Which of the crystals of three elements has the wanted effective hole mass

This section searches 14 crystals of three elements for an effective hole mass of 0.29 mₑ, with a tolerance of 0.06 mₑ. The calculations use r2SCAN in VASP 6.6.1 and proceed candidate by candidate. The band gap of each candidate has been calculated before. The table that follows reports these results.

```
candidate  structure  band gap (eV)
MgCd4Se5       I-4m2          1.367
ZnSiN2          R-3m          2.877
InAlSb2          R3m          0.843
Zn5Te4Se        Imm2          1.578
Ba4PdO6         R-3c          1.620
Ca3MgSe4       Pm-3m          1.800
Li3NbO4        I-42m          5.839
In4BP5            Cm          0.541
YBiO3          P-3m1          2.528
YAl5N6          P2/m          2.387
CdZnS2           R3m          1.815
TiGeO4       P-42_1m          1.966
Ca3SeS2        P-3m1          2.575
MgCd5S6         P31m          1.974
```

Earlier results for crystals of three elements show that those with a larger band gap mostly have a larger effective hole mass. This trend guides the choice of the next candidate.

A first calculation for YAl5N6 gives an effective hole mass of 0.54 mₑ.

The result exceeds the target. We therefore turn to CdZnS2, whose band gap of 1.815 eV is smaller. Its value is 0.41 mₑ.

A linear estimate gives a band gap of about 1.287 eV for the target. Of the candidates left, MgCd4Se5 lies closest, at 1.367 eV. It gives 0.32 mₑ.

This value is close enough to the target of 0.29 mₑ. The search among the crystals ends here.